### Lattice parameter a as a selection criterion for crystals of space group Fmm2 that contain bromine

From a set of 12 crystals of space group Fmm2 that contain bromine, a crystal with a lattice parameter a of 11.73 Å, allowing a deviation of 0.03 Å, is to be found. Each candidate is calculated individually in GPAW 26.7.0 at the PBE level. The mean atomic mass of each candidate is already known and is listed in the following table.

```
candidate     mean atomic mass (u)
Cs2Cu2IBr5                   91.93
Cs2SnI3Br3                  111.66
Cs2Ag2IBr5                  100.80
K2WBr3Cl3                    67.57
Cs2Au2Br3Cl3                100.58
Na2SnI3Br3                   87.23
Cs2Au2I5Br                  137.42
Cs2Au2I3Br3                 128.02
Rb2SnI3Br3                  101.12
Cs2Au2IBr5                  118.62
K2Au2I3Br3                  109.25
K2SnI3Br3                    90.81
```

Among crystals of space group Fmm2 that contain bromine, earlier results show that the lattice parameter a is mostly larger where the mean atomic mass is higher. The candidates are chosen with this in mind.

A first calculation is made for K2Au2I3Br3, yielding 11.63 Å. The last result falls short of the target. A candidate with a higher mean atomic mass is therefore calculated: Cs2SnI3Br3 (111.66 u), which yields 11.61 Å. The result for Cs2SnI3Br3 moved away from the target, contrary to the rule of thumb, which shows that the mean atomic mass is not the only factor. The search is continued. A higher mean atomic mass is sought in the next candidate because the last result lies below the target. This leads to Cs2Au2IBr5, with 118.62 u, which gives 11.44 Å. Contrary to expectation, Cs2Au2IBr5 gives a value further from the target. This indicates that the mean atomic mass is not all that counts, and further candidates are considered. A higher mean atomic mass is sought in the next candidate because the last result lies below the target. This leads to Cs2Au2I3Br3, with 128.02 u, which gives 11.72 Å. With this result inside the tolerance, the crystal is identified as the one sought, after four runs.